This entry documents a search among 9 crystals of space group I4/mmm that contain boron for a density of 10.384 g/cm³ (tolerance 0.300 g/cm³), evaluating candidates individually with r2SCAN in VASP 6.6.1.

The candidates and their known mean atomic mass are as follows.

```json
[
  {"candidate": "LuNi2B2C", "mean atomic mass (u)": 54.33},
  {"candidate": "BaPt2B2", "mean atomic mass (u)": 109.82},
  {"candidate": "BaRh2B2", "mean atomic mass (u)": 72.95},
  {"candidate": "Sc2Ge2B", "mean atomic mass (u)": 49.20},
  {"candidate": "KNa2BN2", "mean atomic mass (u)": 20.65},
  {"candidate": "KLi2BN2", "mean atomic mass (u)": 15.30},
  {"candidate": "Sc2Si2B", "mean atomic mass (u)": 31.38},
  {"candidate": "KAg2BN2", "mean atomic mass (u)": 48.94},
  {"candidate": "KAu2BN2", "mean atomic mass (u)": 78.64}
]
```

The choice of candidate is guided by earlier results for crystals of space group I4/mmm that contain boron: where the mean atomic mass is higher, the density is mostly higher as well.

The first candidate is KNa2BN2, with a density of 2.271 g/cm³. This result is too low. A crystal with a higher mean atomic mass is therefore next. This is BaPt2B2, with a mean atomic mass of 109.82 u. It gives 10.271 g/cm³. The search is complete: BaPt2B2 reaches 10.271 g/cm³, within the tolerance.